At which strain along [110] under uniaxial stress does the volume per atom of SiO2 (rutile) reach 7.921 Å³, within 0.010 Å³? Calculations with PBEsol+D3(BJ) in SIESTA answer this. The calculations are limited to -2, -1, 0, +1 and +2 %.

The first run, at +1 %, gives 7.862 Å³. The current value is too low. Stretching a crystal usually gives it more volume, so +2 % is the next choice, and it gives 7.927 Å³. The result is within tolerance, which ends the search after two runs.